Among 13 crystals of three elements, I look for a longitudinal speed of sound of 4.12 km/s within 0.20 km/s. Each candidate is calculated in turn with PET-OMat-S in UPET.

I start from the mean nearest-neighbour distance values of the candidates, known from earlier calculations and collected in the following table.

| candidate | mean nearest-neighbour distance (Å) |
|---|---|
| HfTi4N5 (I4/m) | 2.11 |
| Cu2PtW (P4/mmm) | 2.67 |
| Lu2Pd2Si (P4/mbm) | 2.74 |
| FeCo4Ni3 (P-4m2) | 2.47 |
| Cu2PI (R-3m) | 2.53 |
| WMoO6 (P4/mmm) | 1.91 |
| Ni2CuRu (P-6m2) | 2.53 |
| LuTlTe2 (R-3m) | 3.16 |
| OsAsP (P2_12_12) | 2.39 |
| Ni2AgRh (P3m1) | 2.54 |
| TiNbAl6 (P4/mmm) | 2.72 |
| In6SbAs5 (P3m1) | 2.69 |
| Cd5SeS4 (Cm) | 2.58 |

I guide the selection by a trend seen in earlier results for crystals of three elements: a larger mean nearest-neighbour distance mostly comes with a lower longitudinal speed of sound. I begin with FeCo4Ni3 and find a longitudinal speed of sound of 5.86 km/s. Since the value is too high, the next candidate should have a larger mean nearest-neighbour distance. I take Lu2Pd2Si (2.74 Å), which yields 3.74 km/s. Following a straight line through the last two results, the target should lie near a mean nearest-neighbour distance of 2.69 Å. The closest remaining candidate, In6SbAs5 at 2.69 Å, gives 3.81 km/s. The value lies below the target, so I select Cu2PtW, with a smaller mean nearest-neighbour distance of 2.67 Å. I find 4.07 km/s. I therefore take this crystal as the one I was looking for, since its result meets the target within the tolerance. In total I made four runs.